At what strain along [001] under uniaxial stress does Ge2Se3S (C2) reach an electronic permittivity of 6.131, to within 0.009? I run r2SCAN calculations in the unnamed plane-wave code to answer that. The available runs cover -1.6, -0.8, 0, +0.8 and +1.6 %, with nothing in between.

Starting at +0.8 %, I get a value of 6.170. The value lies above the target. To find the direction, I add a run at 0 %, which gives 6.217. A straight line through the last two results points to about +1.46 %. I run +1.6 %, the closest setting available, and it gives 6.129. That is within the tolerance, and the search stops here.

I put all the runs described so far into the following table, in the order I made them.

| strain (%) | electronic relative permittivity |
|---|---|
| 0.8 | 6.170 |
| 0 | 6.217 |
| 1.6 | 6.129 |